**Search over biaxial strain in the (001) plane for the mean nearest-neighbour distance of Co2P (antifluorite)**

Search over biaxial strain in the (001) plane for Co2P (antifluorite). Goal: mean nearest-neighbour distance = 2.2313 Å within 0.0010 Å. Runs: PBEsol, VASP. Runs are available only at 0, +0.75, +1.5 and +2.25 %.

Run 1, at 0 %: 2.2067 Å. The result is too low, and stretching a crystal usually moves its atoms apart. That points to +0.75 %, which was run next and gives 2.2145 Å. From a linear fit to the last two runs, target near +2.37 %. Closest setting +2.25 % gives 2.2309 Å. The result is close enough to 2.2313 Å. Search ends.